# Determination of the biaxial strain in the (0001) plane at which Al (P6_3/mmc) attains a specified volume per atom

The aim is to find the biaxial strain in the (0001) plane at which Al (P6_3/mmc) has a volume per atom of 16.693 Å³, to within 0.010 Å³. Calculations were performed with CHGNet 0.3.0 using the chgnet package. Results exist for the settings 0, +1, +2 and +3 % only. Intermediate settings were not computed.

The first run, at 0 %, gives 16.585 Å³. As stretching a crystal usually gives it more volume, and the value obtained so far was too low, the search continued with +1 %. The result was 16.621 Å³.

A straight line through the last two runs reaches the target at about +3.0 %. The nearest available setting is +3 %, which gives 16.813 Å³. A linear estimate from the last two results places the target near +1.8 %. The closest setting, +2 %, gives 16.693 Å³. This is within the tolerance, and the search ends here.